Question: at which strain along [110] under uniaxial stress does the minimum direct gap of BP (zinc blende) reach 4.214 eV, within 0.010 eV? We answer it with calculations using HSE06 in PySCF. Structure relaxation was done separately, with PBEsol. The available settings are -1.5, -1, -0.5 and 0 %. There are no runs at any other setting.

The first calculation, at −1.5 %, yields 4.121 eV.

We started at one end of the settings and landed too low. So the search continues on the only side left, with −1 %, giving 4.208 eV. That meets the target of 4.214 eV within the tolerance, which ends the search.